For MnSi (P2_13), I searched for the strain along [111] under uniaxial stress that brings the volume per atom to 11.143 Å³ ± 0.010 Å³. All runs used PBEsol in VASP. Only the settings -0.8, 0, +0.8 and +1.6 % are open to me for calculations.

The first run, at 0 %, gave 11.176 Å³. So far the result is too high. It is known that stretching a crystal usually gives it more volume. On that basis I continued with -0.8 %, which gave 11.125 Å³. This search stops without a setting that meets the tolerance. The target of 11.143 Å³ falls between the results of the adjacent settings -0.8 % and 0 %, and neither is close enough. The best available is -0.8 %, which gave 11.125 Å³. A linear estimate between them places the target at about -0.52 %.